A mean nearest-neighbour distance of 2.63 Å, to within 0.02 Å, is sought among 10 crystals that contain silver. Each candidate in turn is calculated with PBEsol in VASP. The table below gives the known mean atomic mass of each candidate.

```json
[
  {"candidate": "AgMo (P2_1/m)", "mean atomic mass (u)": 101.91},
  {"candidate": "LuAgSi (P-62m)", "mean atomic mass (u)": 103.64},
  {"candidate": "NaAgF3 (cubic perovskite)", "mean atomic mass (u)": 37.57},
  {"candidate": "Co6NiAg (P-6m2)", "mean atomic mass (u)": 65.02},
  {"candidate": "LiAgPbN2 (P-4m2)", "mean atomic mass (u)": 70.00},
  {"candidate": "CoAgAu2 (C2/m)", "mean atomic mass (u)": 140.19},
  {"candidate": "LiIn2AgS4 (I-4)", "mean atomic mass (u)": 59.09},
  {"candidate": "Al9NiAgIr (P4mm)", "mean atomic mass (u)": 50.14},
  {"candidate": "AgAu2Pt (F-43m)", "mean atomic mass (u)": 174.22},
  {"candidate": "Cu2AgPt (P2/m)", "mean atomic mass (u)": 107.51}
]
```

For crystals that contain silver, previous results indicate that the mean atomic mass and the mean nearest-neighbour distance tend to rise together, a higher mean atomic mass mostly accompanying a larger mean nearest-neighbour distance. The next candidate is chosen with this in mind.

The first calculation, for LiAgPbN2, yields 2.25 Å. The value is too low. A crystal with a higher mean atomic mass is taken next, AgAu2Pt (174.22 u), and gives 2.77 Å. On a straight line through the two latest results, the target corresponds to a mean atomic mass of about 146.16 u. Among the remaining candidates CoAgAu2 is nearest, with 140.19 u. Its value is 2.70 Å. A linear estimate from the last two results places the target at a mean atomic mass of about 106.16 u. The nearest remaining candidate is Cu2AgPt, at 107.51 u, which yields 2.64 Å. The crystal sought has therefore been found, after four runs.